Our question is at what biaxial strain in the (0001) plane the strain normal to the plane of Si3Ge2C5 (P3m1) reaches 0.69 %, allowing a tolerance of 0.06 %. To answer it, we run calculations with PBE in ABINIT 10.8.3. Only -3, -1.5, +1.5 and +3 % are available as settings for the runs, and any answer must be chosen from among them.

At +3 %, the starting point of the search, the result is -0.57 %. Because the current value is too low, we need to push it the other way. Here a basic physical fact helps: a crystal that is stretched in a plane usually gets thinner across it. Following it, we choose -1.5 % and obtain 0.33 %. The last two runs define a straight line that crosses the target at around -3.3 %. At -3 %, the closest setting to that, the result is 0.68 %. The result lies within the tolerance, which means the search is finished. Reaching 0.69 % took three runs.